The target here is a lattice parameter c of 6.0944 Å for PtIrSi2 (P2_1/m), accepted within 0.0090 Å. Runs at different values of the share of Si replaced by Ga are calculated with PBE in VASP 6.6.1 until one meets it. No run can be made at settings other than 0, 6.25, 12.5 and 25 %.

A first run is made at 12.5 %. It gives 6.1924 Å.

This is above the target, and a single run does not show which way to move, so a second run is made at 0 %. It gives 6.0944 Å.

That is close enough to the target of 6.0944 Å, and the search stops after two runs.